# Search over biaxial strain in the (11-20) plane for a target density in Mg2Ni (P6_222)

Using VASP 6.6.1 with PBE, we locate the biaxial strain in the (11-20) plane at which Mg2Ni (P6_222) reaches a density of 3.483 g/cm³ to within 0.010 g/cm³. The available settings are limited to -1.2, 0, +1.2 and +2.4 %.

The first run, at 0 %, gives 3.462 g/cm³. The current value is too low. Since stretching a crystal usually lowers its density, the next run uses −1.2 % and gives 3.516 g/cm³. The search ends without a match. The neighbouring settings −1.2 % and 0 % bracket the target of 3.483 g/cm³, yet both results lie outside the tolerance. 0 % comes closest, at 3.462 g/cm³, and a straight line between the two results crosses the target near −0.5 %.